Target: a mean nearest-neighbour distance of 2.939 Å ± 0.001 Å for Pb4Sb2Te2S5 (R-3m). Runs with r2SCAN+rVV10 in VASP vary the strain along [1-100] under uniaxial stress until the target is met. Runs are possible only at -2.4, -1.6, -0.8 and 0 %.

A run at 0 % opens the search with 2.958 Å.
With the value too high, the search turns to -0.8 %, because stretching a crystal usually moves its atoms apart. The run gives 2.951 Å.
The last two runs, joined by a straight line, point to about -2.17 %. The next run, at -2.4 %, the nearest available setting, gives 2.938 Å.
This meets the target of 2.939 Å within the tolerance, and the search stops.